### Setting the density of Ge (diamond) through the choice of share of Ge replaced by Si

We seek the share of Ge replaced by Si at which the density of Ge (diamond) reaches 5.24 g/cm³ within 0.10 g/cm³, using calculations with PBEsol in Quantum ESPRESSO. Calculations are available only at 0, 12.5, 50, 87.5 and 100 %.

The calculation at 100 % comes first and gives 2.33 g/cm³. With the first run at an end of the range and its value too low, the remaining candidates all lie on one side. 87.5 % comes next and yields 2.75 g/cm³. A straight line through the last two runs reaches the target at about 13 %. The nearest available setting, 12.5 %, gives 4.97 g/cm³. From a straight line through the last two results, the target lies at about 3 %. We run at 0 %, the nearest setting available, and obtain 5.29 g/cm³. This is within tolerance of the target, and the search ends.